A target volume per atom among crystals that contain germanium

The aim is to find, among 13 crystals that contain germanium, one whose volume per atom comes to 27.0 Å³, within 0.7 Å³. I ran r2SCAN+rVV10 in VASP 6.6.1 for one candidate at a time. I already had the mean atomic mass of each candidate. The list follows.

```json
[
  {"candidate": "GeBi4Te6S", "structure": "P-3m1", "mean atomic mass (u)": 142.18},
  {"candidate": "GeSn2C2", "structure": "R3m", "mean atomic mass (u)": 66.81},
  {"candidate": "Mg2CdGeS4", "structure": "Cm", "mean atomic mass (u)": 45.24},
  {"candidate": "Si4Ge2SnC3", "structure": "Imm2", "mean atomic mass (u)": 41.23},
  {"candidate": "Al2Ge2O5", "structure": "P-3m1", "mean atomic mass (u)": 31.02},
  {"candidate": "Ge4Se3S", "structure": "P-1", "mean atomic mass (u)": 69.94},
  {"candidate": "ZrGeN2", "structure": "R-3m", "mean atomic mass (u)": 47.97},
  {"candidate": "GeTe", "structure": "Pnma", "mean atomic mass (u)": 100.11},
  {"candidate": "GeSnS4", "structure": "P-3m1", "mean atomic mass (u)": 53.26},
  {"candidate": "In3Ge2BiTe8", "structure": "Pm", "mean atomic mass (u)": 122.82},
  {"candidate": "Ta4GeC3", "structure": "P-43m", "mean atomic mass (u)": 104.06},
  {"candidate": "GeSnO2", "structure": "Imma", "mean atomic mass (u)": 55.83},
  {"candidate": "Ge2SeS", "structure": "P4/mmm", "mean atomic mass (u)": 64.07}
]
```

Earlier results show that, among crystals that contain germanium, a higher mean atomic mass mostly goes with a larger volume per atom. This guided which candidate I tried next.

The search began with Si4Ge2SnC3, which gave a volume per atom of 16.0 Å³. The result was below the target, so the next run was GeTe, with its higher mean atomic mass of 100.11 u. It gave 26.9 Å³. With this result within the tolerance, the search is over after two runs, and this is the crystal I was after.